The task: find the biaxial strain in the (001) plane at which Nb3Si (Pm-3n) has a mean nearest-neighbour distance of 2.575 Å, give or take 0.003 Å. Each trial is an r2SCAN calculation run in VASP. The available settings are limited to -2.25, -1.5, -0.75 and 0 %.

As a starting point we take 0 %, which gives 2.623 Å. The value so far is too high. Since stretching a crystal usually moves its atoms apart, the next setting should be -0.75 %. It gives 2.597 Å. The last two runs define a straight line that meets the target at around -1.38 %. At -1.5 %, the closest setting, we get 2.575 Å. That is close enough to the target of 2.575 Å, and we can stop.

The runs described above are summarised below, from first to last.

```
strain (%)  mean nearest-neighbour distance (Å)
0                                         2.623
-0.75                                     2.597
-1.5                                      2.575
```